At which pressure does the volume per atom of LiCl (rock salt) come to 15.3 Å³, within 0.2 Å³? This is determined below with r2SCAN in VASP 6.6.1. The settings considered here are restricted to 0, 3, 6 and 12 GPa.

At 0 GPa, a value of 16.5 Å³ is obtained. It is known that pressure lowers the volume per atom. With the current value too high, the calculation was therefore repeated at 6 GPa, which yielded 14.6 Å³.

A linear estimate from the last two runs places the target near 3.8 GPa. The closest setting available is 3 GPa, and it yields 15.4 Å³. The target is thus reached within the tolerance, and the search was completed after three runs.